A prescribed density for W2N3 (P6_3/mmc) and the pressure required to reach it

The aim is to find the pressure that brings the density of W2N3 (P6_3/mmc) to 12.506 g/cm³, within 0.030 g/cm³. This is done by a sequence of calculations with r2SCAN+D3(BJ) in VASP. The settings open to calculation are restricted to 0, 1.5, 3, 4.5 and 6 GPa.

The first run, at 0 GPa, gives 12.176 g/cm³. The value obtained so far is too low. Since pressure raises the density, the next run is made at 1.5 GPa, which gives 12.361 g/cm³. A straight line drawn through the last two points meets the target at about 2.7 GPa. The next run is carried out at the nearest available setting, 3 GPa, with the result 12.517 g/cm³. This value lies within the tolerance of the target, so the search is concluded after three runs.

For reference, the runs are summarised below in the sequence in which they were made.

| pressure (GPa) | density (g/cm³) |
|---|---|
| 0 | 12.176 |
| 1.5 | 12.361 |
| 3 | 12.517 |